The question here concerns Ba2ZrPbO6 (P4/mmm): for what biaxial strain in the (001) plane is its minimum optical phonon frequency equal to 16.6 cm⁻¹, within 3.0 cm⁻¹? I address it with PBEsol, as implemented in the unnamed code. The available data are limited to the settings -1.2, 0, +1.2 and +2.4 %.

I started the search at 0 %, where the value comes out as 69.0 cm⁻¹. The value is above the target, and a single run does not show which way to go. A second calculation at +1.2 % gives 58.8 cm⁻¹.

That step was in the right direction but too short. The next run, further on at +2.4 %, gives 16.1 cm⁻¹. This meets the target of 16.6 cm⁻¹ within the tolerance, which concludes the search.